The shear modulus of LiLuRhSb (F-43m) is to be brought to 46.1 GPa, within 0.5 GPa, by adjusting the share of Li replaced by Na. Each run is an r2SCAN calculation in the unnamed code. The settings open to calculation are restricted to 0, 33.3, 66.7 and 100 %.

The first calculation, at 66.7 %, yields 49.5 GPa. This is too high, and a single run cannot show which way to move, so a second run is made at 33.3 %. It gives 53.2 GPa.

Linear estimation from the last two runs suggests 97 %. Taking the nearest available setting, 100 %, one obtains 46.2 GPa. That result lies within the tolerance, and the search is complete.